Tuning the density of ZrNb7N8 (C2/m) by biaxial strain in the (010) plane

The question is at which biaxial strain in the (010) plane the density of ZrNb7N8 (C2/m) reaches 8.33 g/cm³, within 0.02 g/cm³. Calculations with PET-OMAD-S in UPET 0.3.1 answer it. Each run must use one of the settings -1, 0, +1 and +2 %.

At 0 % the result is 8.30 g/cm³.

It is known that stretching a crystal usually lowers its density. The value reached so far is too low. The next run therefore uses -1 %. Its result is 8.39 g/cm³.

No available setting meets the target of 8.33 g/cm³. The two neighbouring settings -1 % and 0 % bracket it. Both results fall outside the tolerance. The nearest is 0 %, which gives 8.30 g/cm³. Linear interpolation puts the target near -0.3 %.